# Finding the pressure that gives TaB2 (P6/mmm) a desired lattice parameter a

For TaB2 (P6/mmm), the pressure is sought at which its lattice parameter a comes to 3.083 Å, within 0.001 Å, by means of MACE-MPA-0 calculations performed with MACE 0.3.16. Calculations are available only at 0, 2, 4 and 6 GPa, so the answer can be given only in terms of these settings.

The search begins at 0 GPa, where the calculation yields 3.104 Å. The value obtained so far is too high, and since pressure usually shortens the lattice parameters, the next run was placed at 4 GPa, which gave 3.090 Å. From a straight line through the last two results, the target should be reached at about 6.0 GPa, and the run at the nearest available setting, 6 GPa, yields 3.083 Å. No further calculation is required, as this result already lies within the tolerance.